We calculate the Debye temperature of 11 crystals of space group P4/mmm with SevenNet-0 in SevenNet 0.13.0, one candidate at a time, until one comes within 20.0 K of 163.7 K.

The table below lists the volume per atom of each candidate, taken from earlier calculations.

```
candidate  volume per atom (Å³)
Sc3InN4                  11.820
LiAgF2                   13.738
GePb3S4                  25.654
Fe3CoNi2                 11.282
FeNiPt2                  13.568
Na2TaNbO6                12.757
CaTe3                    32.678
BaSrRu2O6                13.023
Sr2HfNbO6                13.966
NbAlCo2                  13.112
SrRu2PbO6                12.712
```

Among crystals of space group P4/mmm, a larger volume per atom has mostly gone with a lower Debye temperature in earlier results, and the search uses this to choose candidates.

To begin, we calculate SrRu2PbO6 and obtain 324.6 K. Too high, so we pick a candidate with a larger volume per atom. GePb3S4 has 25.654 Å³ and gives 223.3 K. That is too high, so we move to a crystal with a larger volume per atom: CaTe3, at 32.678 Å³. It gives 172.5 K. Since the value is within the tolerance, this is the crystal the search was meant to find.